# Matching a target Fermi velocity within a set of crystals of space group Cmmm

We calculate the Fermi velocity of 13 crystals of space group Cmmm one by one with PBEsol in GPAW 26.7.0 until one reaches 3.290 ×10⁵ m/s within 0.300 ×10⁵ m/s.

Earlier calculations give the volume per atom of each candidate, as the following table lists.

| candidate | volume per atom (Å³) |
|---|---|
| Al3In | 18.65 |
| Co2NiRh | 11.44 |
| TaCr | 14.59 |
| Cu2SnSb | 18.32 |
| NbSi | 15.44 |
| AgMo | 15.75 |
| NbAg | 16.86 |
| Cu3Ag | 12.87 |
| Co2NiCu | 10.71 |
| MnFe2Co | 10.89 |
| CaGe2 | 22.92 |
| VW | 14.39 |
| TiTaGe2 | 16.04 |

The choice follows a trend from earlier results for crystals of space group Cmmm: where the volume per atom is larger, the Fermi velocity is mostly higher as well. For the first candidate, TiTaGe2, the calculation yields 4.411 ×10⁵ m/s. To bring the result down, we take a crystal with a smaller volume per atom, namely TaCr at 14.59 Å³. Its result is 5.254 ×10⁵ m/s. The result for TaCr goes against the rule of thumb and away from the target, showing that the volume per atom does not settle the question alone. We continue with Co2NiRh, whose volume per atom is smaller at 11.44 Å³, because the last result is too high. This yields 3.089 ×10⁵ m/s. The result matches the target within the tolerance, which identifies this crystal as the one sought.